### Required pressure for a target lattice parameter a in SiGe3C2 (P3m1)

We need the pressure that brings the lattice parameter a of SiGe3C2 (P3m1) to 3.027 Å, within 0.001 Å. Runs are made with r2SCAN+rVV10 in the unnamed plane-wave code. Runs are possible at 0, 0.5, 1 and 2 GPa only.

Start at 0 GPa. Result: 3.045 Å. Current result: too high. From physics, pressure usually shortens the lattice parameters. So the search moves to 1 GPa. Result: 3.036 Å. By a straight line through the last two results, the target lies at about 2.00 GPa. Closest setting: 2 GPa. It gives 3.027 Å. This falls within the tolerance, and the search is done.